Pressure and the density of ZnPt2Sn (F-43m)

The target was a density of 14.981 g/cm³, within 0.060 g/cm³, for ZnPt2Sn (F-43m), to be reached by choosing the pressure. The calculations were done with PBEsol in VASP. Only 0, 4, 8, 12 and 16 GPa were available as settings for the runs.

The first calculation was done at 8 GPa and gave 15.288 g/cm³. The value so far was too high. Since pressure raises the density, the next run used 4 GPa, which gave 14.970 g/cm³. That value was close enough to 14.981 g/cm³, and the search stopped there, having taken two runs. An interpolation between the results placed exactly 14.981 g/cm³ at about 4.14 GPa.